# Matching a target change in volume per atom across oxygen-doped crystals that contain nitrogen

This page follows a search among 13 oxygen-doped crystals that contain nitrogen for a change in volume per atom of 0.88 %, within 0.04 %. Each candidate gets its own PBE calculation in VASP 6.6.1. The following table gives the distance to the site's neighbours of the candidates, taken from earlier calculations.

```
candidate,crystal structure,defect,mean distance to neighbours (Å)
Nb4N3,I4/mmm,"O-doped, cell of 35 atoms",2.269
Al2GaN3,P3m1,"O-doped, cell of 48 atoms",1.978
ZrN,NiAs type,"O-doped, cell of 36 atoms",2.336
YSc2N3,P-3m1,"O-doped, cell of 36 atoms",2.346
YSc2In2N5,Cm,"O-doped, cell of 30 atoms",2.383
SiGe5N8,R-3m,"O-doped, cell of 28 atoms",2.050
Zr2Hf2CN3,R3m,"O-doped, cell of 32 atoms",2.358
Fe3N,P6_322,"O-doped, cell of 24 atoms",1.983
ZrTiN2,R-3m,"O-doped, cell of 28 atoms",2.311
Mg2SiSnN4,I-4,"O-doped, cell of 32 atoms",1.717
BN,I-4m2,"O-doped, −2% biaxial strain in the (001) plane, cell of 32 atoms",1.646
TaRuN,P4/nmm,"O-doped, cell of 24 atoms",2.288
Zr6CN3,R3,"O-doped, cell of 30 atoms",2.327
```

Earlier results for oxygen-doped crystals that contain nitrogen suggest a rule of thumb. If the distance to the site's neighbours is larger, the change in volume per atom is mostly smaller, and this steers the search. Our first calculation, for O-doped YSc2N3, yields -0.25 %. The result is too low. Next comes O-doped Mg2SiSnN4, whose distance to the site's neighbours is smaller at 1.717 Å, and it yields 0.89 %. So this crystal is the one we look for, found after two runs.